Which of the crystals of space group R3m that contain copper has the elastic constant C33 I want?

Among 14 crystals of space group R3m that contain copper I want to find one with an elastic constant C33 of 245.39 GPa, within 10.00 GPa. The elastic constant C33 is computed with PET-OMat-S in UPET for one candidate after another.

For each candidate the volume per atom is already available from earlier calculations. I list them here.

```
candidate	volume per atom (Å³)
CuSbS2	22.62
CuBS2	14.76
Co3Cu3Sn2	13.68
CdCuS2	21.51
Cu4Ag3Pt	14.64
Al2Co2Cu3	12.40
NbCu3Se3S	22.55
CoNi2Cu2	11.14
GaCu3Ag3Sb	16.72
CoNi2Cu	11.02
Ti2Cu2Ag	15.23
CuSbTe2	32.28
CuSbSe2	26.58
Cu3Ag2BrCl4	22.84
```

I rely on a pattern seen earlier for crystals of space group R3m that contain copper: those with a larger volume per atom mostly show a lower elastic constant C33.

1. My first choice is CdCuS2, with a result of 102.53 GPa.
2. The result is too low. The next candidate should have a smaller volume per atom, so I take Al2Co2Cu3, with 12.40 Å³, and obtain 249.16 GPa.

This is close enough to the target of 245.39 GPa, so I stop here with this crystal after two runs.